We now ask at which pressure the lattice parameter c of SiSn (P6_3mc) reaches 20.75 Å, to within 0.04 Å, and we answer this with calculations using GFN1-xTB in tblite 0.8.0. The only settings at which we can run the calculation are 0, 2, 4, 6 and 8 GPa.

At 0 GPa, the first calculation gives a value of 21.02 Å.

To correct a value that is too high, we use the fact that pressure usually shortens the lattice parameters. It points to 2 GPa as the next setting, for which we find 20.76 Å.

This meets the target of 20.75 Å within the tolerance, which brings the search to an end.